Finding a crystal with a given band gap among crystals of space group R3m that contain oxygen

Among 11 crystals of space group R3m that contain oxygen, which one has a band gap of 3.363 eV, within 0.100 eV? To answer this, we calculate the band gap with PBE in ABINIT 10.8.3, one candidate after another. Each structure had first been relaxed with a different method, PBEsol. Each candidate is listed with its mean atomic mass, which is known beforehand.

```
candidate   mean atomic mass (u)
MgZnO2                     30.42
MgAlInO4                   32.87
MgScGaO4                   29.00
KBrO3                      33.40
MgZn2In2O6                 43.70
InGaZnO4                   44.85
Al2O3                      20.39
In2O3                      55.53
SrMgSO                     40.00
ZnSnO2                     54.02
ZrHfPb2O6                  78.01
```

Among crystals of space group R3m that contain oxygen, a higher mean atomic mass mostly goes with a smaller band gap. We use this to guide the search.

We begin with MgZn2In2O6. The result is 0.994 eV. Too low. We move to a lower mean atomic mass and select Al2O3, with 20.39 u. There the value is 4.233 eV. Drawing a straight line through the last two points, we expect the target at a mean atomic mass of roughly 26.65 u. We take MgScGaO4 (29.00 u), the nearest remaining. The result is 3.357 eV. With this result the target is met. The search ends here.